Calculations with VASP at the PBEsol level are applied to 15 crystals that contain lithium, one at a time, to find a crystal whose electronic permittivity is 5.346 within 0.200. Earlier calculations provide the band gap for every candidate, as summarised below.

| candidate | structure | band gap (eV) |
|---|---|---|
| Li2S | antifluorite | 3.203 |
| NaLiO | Pnma | 3.619 |
| LiNbO3 | R3c | 3.470 |
| Li8TeS3 | Pm-3m | 2.362 |
| Li2TaNbO6 | Fm-3m | 1.941 |
| NaLiTa2O6 | Fm-3m | 2.259 |
| LiSi2N3 | Cmc2_1 | 4.999 |
| LiCuCl2 | Pmn2_1 | 1.598 |
| Rb2LiInCl6 | Fm-3m | 2.911 |
| LiCl | CsCl type | 4.438 |
| LiZnF3 | Pnma | 3.951 |
| Li2HIO | Pnma | 4.340 |
| Li2GaInTe4 | I-4 | 1.596 |
| BaLi2S2 | P-3m1 | 2.673 |
| NaLi2Rh3O6 | C2/m | 1.257 |

The choice of candidates was guided by earlier results for crystals that contain lithium, in which a larger band gap is mostly accompanied by a lower electronic permittivity. Beginning with LiCl, one obtains an electronic permittivity of 3.221. The value lies below the target, which points to a candidate whose band gap is smaller. For Rb2LiInCl6, with 2.911 eV, the result is 3.076. The result for Rb2LiInCl6 has moved away from the target, contrary to the rule of thumb, so the band gap is evidently not all that matters. Since the target is undershot, the next candidate is NaLi2Rh3O6, whose band gap is smaller at 1.257 eV, and it returns 7.154. A straight line through the last two points indicates a band gap of about 1.990 eV, and Li2TaNbO6, whose band gap of 1.941 eV is the nearest among the rest, returns 5.743. Joining the last two results by a straight line suggests a band gap near 2.133 eV. The nearest remaining candidate is NaLiTa2O6, with 2.259 eV, for which the result is 5.281. This value matches the target of 5.346 within the tolerance, so this crystal is the one sought.